### Finding the thickness of a film with (11-20) faces that gives KBrO3 (R3m) the wanted electron affinity

We look for the thickness of a film with (11-20) faces at which KBrO3 (R3m) has an electron affinity of 2.1 eV, within 0.1 eV, and run WC calculations in GPAW 26.7.0 to find it. We relax the crystal structures with PBEsol before these calculations. Only 5.9, 8.9, 11.8 and 14.8 Å are available as settings for the runs.

The first run, at 8.9 Å, gives 2.4 eV. Since the value is too high and one point gives no direction, we add a run at 11.8 Å, which yields 2.5 eV. That step takes us away from the target, so we go the other way, to 5.9 Å, and obtain 2.1 eV. With this result inside the tolerance, the search is complete.